**Among films with (11-20) faces, a crystal with a given surface energy**

To find which of 15 films with (11-20) faces reaches a surface energy of 0.74 J/m² within 0.04 J/m², calculations with PET-MAD-S 1.6 in UPET are made candidate by candidate. Earlier calculations provide the mean nearest-neighbour distance for every candidate, as collected in the following table.

| candidate | crystal structure | film | mean nearest-neighbour distance (Å) |
|---|---|---|---|
| ZnSiO3(11-20) | R-3 | 4.8 Å | 1.76 |
| AlInBi2(11-20) | R-3m | 6.4 Å | 2.91 |
| WMoN2(11-20) | P3m1 | 5.8 Å | 1.94 |
| GeSnC2(11-20) | R3m | 3.4 Å | 1.73 |
| GaInTe2(11-20) | R-3m | 4.2 Å | 2.80 |
| Ga3Sb2As(11-20) | P3m1 | 8.5 Å | 2.54 |
| MgCd2Te2Se(11-20) | P3m1 | 4.5 Å | 2.65 |
| In2PN(11-20) | P3m1 | 9.7 Å | 2.22 |
| ScAl2InN4(11-20) | P3m1 | 8.3 Å | 1.93 |
| In2CS(11-20) | R3m | 3.8 Å | 2.20 |
| SnPb4Se5(11-20) | R-3m | 6.6 Å | 2.79 |
| AlGa4Sb5(11-20) | R3m | 6.5 Å | 2.64 |
| Zn2CdTe2Se(11-20) | P3m1 | 8.5 Å | 2.55 |
| Cd2AsCl(11-20) | R3m | 6.6 Å | 2.55 |
| MgGeN2(11-20) | P3m1 | 8.0 Å | 1.85 |

The choice is guided by earlier results for films with (11-20) faces: in these, a larger mean nearest-neighbour distance mostly comes with a lower surface energy.

First comes Cd2AsCl(11-20), with a surface energy of 0.26 J/m².

The value falls short, so the choice falls on a smaller mean nearest-neighbour distance: In2CS(11-20) (2.20 Å) yields 0.72 J/m².

The crystal thus meets the target within the tolerance, and the search ended.